**Pressure of AgGaS2 (chalcopyrite) as a function of biaxial strain in the plane normal to [001]**

At which biaxial strain in the plane normal to [001] does the pressure of AgGaS2 (chalcopyrite) come to -0.24 GPa, within a tolerance of 0.03 GPa? This is established through calculations with PBEsol using the unnamed plane-wave code. For this purpose, computations are limited to the values -4.11, -2.28, -2.23, -1.55, -1.06, -0.26, +0.38, +0.74 and +3.42 %.

An initial calculation at +0.74 % yields -0.32 GPa. The result so far is too low. The relation that stretching a crystal lowers the pressure in it determines the side on which the search continues, and the calculation at -1.55 % yields 0.73 GPa.

The results at -1.55 % and +0.74 % fall on either side of the target, so the search continues at -0.26 %, which lies between them. The value obtained is 0.12 GPa. According to a linear estimate from the last two runs, the target lies at about +0.501 %. The calculation is carried out at +0.38 %, the nearest available setting, and produces -0.17 GPa. The settings +0.38 % and +0.74 % are adjacent among those available, and the target of -0.24 GPa lies between their results, yet neither result falls within the tolerance. The closer of the two is +0.38 %, with -0.17 GPa. Linear interpolation between the two results places the target at about +0.548 %.